Suppose we want the volume per atom of NbAs (I4_1md) to be 16.99 Å³, within 0.03 Å³. At which biaxial strain in the (001) plane does this happen? We find out through calculations with PBEsol, run in VASP. Only -2, -1, 0, +1 and +2 % are available as settings for the runs, and any answer must be chosen from among them.

The first run is made at 0 % and gives a value of 17.15 Å³. Because the current value is too high, we need to push it the other way. Here a basic physical fact helps: stretching a crystal usually gives it more volume. Following it, we choose -2 % and obtain 16.84 Å³. Using a straight line through the last two points, we estimate that the target lies at about -1.0 %. The run at -1 %, the nearest available setting, yields 16.99 Å³. The result lies within the tolerance, which means the search is finished. Reaching 16.99 Å³ took three runs.